The question here is which pressure gives GaIn3Pt2 (P-4m2) a mean nearest-neighbour distance of 2.6909 Å, within 0.0020 Å. We calculate the mean nearest-neighbour distance with PET-OMAD-S, using UPET 0.3.1. We can only run the calculations at 0, 1.5, 3 and 4.5 GPa.

We start at 0 GPa and obtain 2.7028 Å.

So far the result is too high. We know that pressure usually brings the atoms closer together. This points to 1.5 GPa, which yields 2.6906 Å. This lies within the tolerance of the target, so the search ends after two runs.